Volume per atom of SiGe3O8 (Immm) as a function of biaxial strain in the (001) plane

The biaxial strain in the (001) plane at which the volume per atom of SiGe3O8 (Immm) reaches 9.47 Å³, within 0.05 Å³, is sought by calculations with PBEsol in VASP. The available settings are limited to -3, -1.5, 0, +1.5 and +3 %.

The search is started at 0 %, where 9.02 Å³ is obtained. Because stretching a crystal usually gives it more volume, and the value so far is too low, the search was moved to +3 %. A value of 9.49 Å³ was found. With this, 9.47 Å³ is reached within the tolerance, and no further setting is tried.